The question was at which pressure the volume per atom of CsLiAu2Cl6 (I-4m2) would reach 25.95 Å³, within 0.20 Å³, and we answered it with r2SCAN calculations in GPAW. Only the settings 0, 1.5, 3 and 4.5 GPa are admissible for the calculations.

We opened with a run at 0 GPa. It returned 29.01 Å³. Since pressure lowers the volume per atom, and our value was too high, we went to 3 GPa next. It came out at 26.00 Å³. That landed within the tolerance, which ended the search.